**Finding the share of Br replaced by Cl that gives CsSnBr3 (Pnma) the wanted mean nearest-neighbour distance**

At which share of Br replaced by Cl does the mean nearest-neighbour distance of CsSnBr3 (Pnma) reach 2.888 Å, within 0.010 Å? We answered this with calculations using PBEsol in the unnamed code. Calculations are available only at 0, 16.7, 58.3, 91.7 and 100 %, so the answer is limited to these settings.

At 16.7 %, the starting point, the result is 3.007 Å. This is too high, and since one run does not show which way to go, we made a second run at 91.7 %, which gives 2.831 Å. A linear estimate from the last two runs points to about 67.4 %. We used 58.3 %, as near to this as possible, and found 2.884 Å. That is close enough to the target, 2.888 Å, and the search stops here after three runs.